Screening crystals that contain scandium for a target band gap

This memo tracks a search over 11 crystals that contain scandium. Target band gap: 0.451 eV, within 0.100 eV. Runs use r2SCAN in the unnamed plane-wave code, one crystal at a time. The table lists the mean nearest-neighbour distance for each candidate, from earlier calculations.

```
candidate      structure  mean nearest-neighbour distance (Å)
ScTa3O9             Pnma                               1.9787
Lu3Sc5Se           P-62m                               3.0171
Y2ScGaN4              Pm                               2.0679
ScGa2InSe6          Imm2                               2.5396
KScHf2O6            Amm2                               2.0845
Sc2Pt3Si2           Pbam                               2.5276
ScNiSb      half-Heusler                               2.6317
ScAlGa2O6          P-6m2                               1.9492
ScNbInC           P6_3mc                               2.4288
Sc2AlIn2N5           R3m                               2.2157
YSc2N3              Immm                               2.2691
```

Earlier results on crystals that contain scandium are used here. In that group, the band gap is mostly smaller where the mean nearest-neighbour distance is larger.

1. The first run is on ScNbInC. It gives 0.000 eV.
2. The value falls short. A crystal with a smaller mean nearest-neighbour distance should help. YSc2N3, at 2.2691 Å, gives 0.402 eV.

That matches the target of 0.451 eV. This is the crystal sought.